We sought, among 10 crystals that contain lanthanum, a crystal with a Fermi velocity of 7.2 ×10⁵ m/s to within 0.1 ×10⁵ m/s. Candidates were calculated one after another with PBE using Quantum ESPRESSO 7.5. Prior to these calculations, the geometries were relaxed with PBEsol.

The candidates and their previously known mean atomic mass are as follows.

| candidate | mean atomic mass (u) |
|---|---|
| LaCdCuAu (F-43m) | 128.0 |
| LaAu (Cmcm) | 167.9 |
| SrLa (WC type) | 113.3 |
| LaSi2 (I4/mmm) | 65.0 |
| LaTl3 (Cu3Au type) | 188.0 |
| LaGa2 (P6/mmm) | 92.8 |
| LaC2 (I4/mmm) | 54.3 |
| LaGe2 (I4/mmm) | 94.7 |
| LaHfN2 (P4/mmm) | 86.4 |
| LaCdCuPd (F-43m) | 105.3 |

Earlier results for crystals that contain lanthanum show that those with a higher mean atomic mass mostly have a lower Fermi velocity. This trend was used to guide the choice among the candidates.

1. The first candidate, SrLa, gives a Fermi velocity of 2.3 ×10⁵ m/s.
2. Since the result is too low, LaC2, whose mean atomic mass is lower at 54.3 u, was calculated next, giving 7.2 ×10⁵ m/s.

This agrees with the target of 7.2 ×10⁵ m/s within the tolerance, so this crystal is the one sought, identified after two runs.